Mean nearest-neighbour distance of SnBiSbS4 (I-4m2) as a function of pressure

At what pressure does the mean nearest-neighbour distance of SnBiSbS4 (I-4m2) come to 2.7508 Å, to within 0.0010 Å? I looked for it with PBE, run in Quantum ESPRESSO. The settings available to me are 0, 1, 2 and 3 GPa, and nothing in between.

The first run, at 2 GPa, gives 2.7620 Å. The current value is too high. The relevant fact here is that pressure usually brings the atoms closer together. Following it, the next setting is 3 GPa. That run gives 2.7503 Å.

That is close enough to the target of 2.7508 Å, and I stopped there. An interpolation between the runs places exactly 2.7508 Å near 2.96 GPa.